# On the pressure required for a given minimum direct gap of Mn2PCl (R-3m)

At what pressure does the minimum direct gap of Mn2PCl (R-3m) reach 0.905 eV, to within 0.010 eV? This question is addressed here by calculations with PBE in GPAW 26.7.0. The set of settings at which calculations were possible is limited to 0, 1.5, 3, 4.5 and 6 GPa.

The starting point is 0 GPa, for which the calculation returns 0.983 eV. A value that is too high at an extreme setting leaves only one direction open. Accordingly, 3 GPa was examined next, and it gave 0.834 eV. A straight line through the last two results reaches the target at about 1.6 GPa. The nearest available setting is 1.5 GPa, which gives 0.907 eV. This value meets the target of 0.905 eV within the tolerance, so no further runs are required.

For reference, the table below lists every run discussed so far, arranged in the order of execution.

```json
[
  {"pressure (GPa)": 0, "minimum direct gap (eV)": 0.983},
  {"pressure (GPa)": 3, "minimum direct gap (eV)": 0.834},
  {"pressure (GPa)": 1.5, "minimum direct gap (eV)": 0.907}
]
```